The aim is to find the pressure at which Ti (hcp) has a basal-plane product of resistivity and mean free path of 12.499 ×10⁻¹⁶ Ω m², within 0.040 ×10⁻¹⁶ Ω m². Each run is an r2SCAN calculation in the unnamed code. Calculations are limited to 0, 3, 6, 9 and 12 GPa.

Run 1, at 0 GPa: 13.081 ×10⁻¹⁶ Ω m². The value from the first run, taken at a range limit, exceeds the target. The search continues on the one open side with 3 GPa, which gives 12.919 ×10⁻¹⁶ Ω m². A linear estimate from the last two runs puts the target near 10.8 GPa. The next run is at 12 GPa, the closest setting available, and gives 12.316 ×10⁻¹⁶ Ω m². From the last two runs, a linear estimate gives roughly 9.3 GPa. The closest setting that can be used is 9 GPa. It yields 12.493 ×10⁻¹⁶ Ω m². This is within the tolerance, and the search ends after four runs.